The basal-plane phonon-limited resistivity at 300 K of Li (hcp) depends on the strain along [0001] under uniaxial stress. Target: 10.31 μΩ cm, tolerance 0.03 μΩ cm. Each run is a PBEsol calculation in the unnamed code. Results can be obtained only for -3, -1.5, 0, +1.5 and +3 %.

First run, at +3 %: 9.34 μΩ cm. The first run used a setting at the end of the range. Its result was too low. Only settings on one side remain. The next run uses 0 %. It gives 9.96 μΩ cm. By a straight line through the last two results, the target lies at about -1.7 %. Closest setting: -1.5 %. It gives 10.24 μΩ cm. The step was too small. Going further, to -3 %, gives 10.31 μΩ cm. The result is close enough to 10.31 μΩ cm. The search ends here, after four runs.